Target: a band gap of 0.59 eV for ScGaIn4N6 (C2/m), within 0.01 eV. The setting varied is biaxial strain in the (001) plane, and the band gap is calculated with PBEsol using CP2K. Only the following settings can be checked: -2.4, -1.6, -0.8 and 0 %.

First, at 0 %: 0.41 eV.

Run one was made at the end of the range and returned too low a value. That leaves settings on one side only. -0.8 % comes next and gives 0.52 eV.

Drawing a straight line through the last two results puts the target near -1.31 %. At -1.6 %, the nearest setting available, the result is 0.57 eV.

Not far enough yet. At -2.4 %, one step further, the result is 0.62 eV.

Between -2.4 % and -1.6 %, which are adjacent settings, the results straddle the target of 0.59 eV. Neither falls within tolerance, so the search stops with no setting found. -1.6 % comes closest with 0.57 eV, and a straight line between the two results gives roughly -1.92 %.